You want to know which of 9 crystals of four elements comes to a bulk modulus of 58.90 GPa, give or take 6.00 GPa. I work through them one at a time with PET-OMAD-S in UPET 0.3.1.

The mean nearest-neighbour distance of each candidate is known from earlier calculations and appears in the table below.

```
candidate           mean nearest-neighbour distance (Å)
Al4SbP2N (P-4m2)                                 2.2546
GeSnTeSe (P4/mmm)                                2.9514
TaNb3Bi2P2 (Pmm2)                                2.6385
TaNb3Si2C6 (P3m1)                                1.9892
MgAl2GeN4 (I-4)                                  1.9089
SiGeSnPb5 (P222)                                 2.7799
Y3ScPt4Sb4 (P-43m)                               2.7772
TiMo3CN3 (P3m1)                                  2.1400
ZrHf2BC2 (P3m1)                                  2.3236
```

The choice follows a trend from earlier results for crystals of four elements: a larger mean nearest-neighbour distance mostly comes with a lower bulk modulus.

I start with Y3ScPt4Sb4, which gives 104.63 GPa.

The value is too high. Next is GeSnTeSe, with a larger mean nearest-neighbour distance of 2.9514 Å, and it gives 55.02 GPa.

This meets the target 58.90 GPa within the tolerance, and the search ends with this crystal.